Adjustment of pressure for a prescribed mean nearest-neighbour distance of CsPbI2Cl (Pmmm)

The pressure at which the mean nearest-neighbour distance of CsPbI2Cl (Pmmm) comes to 3.1279 Å, within 0.0080 Å, is sought. Calculations were performed with PBE in Quantum ESPRESSO. No settings other than 0, 1, 2, 3 and 4 GPa were considered in the calculations.

The search is started at 0 GPa, where 3.2852 Å is obtained.

The next run used 1 GPa, which gave 3.2330 Å. This setting was chosen on the side indicated by physics, since pressure usually brings the atoms closer together and the preceding value was too high.

A linear estimate through the last two results gives about 3.0 GPa. The closest available setting, 3 GPa, is used next and yields 3.1575 Å.

The target is estimated at about 3.8 GPa by a straight line through the two latest runs. The nearest setting that can be used is 4 GPa, and it gives 3.1288 Å.

This value lies within the tolerance, so the search was concluded after four runs.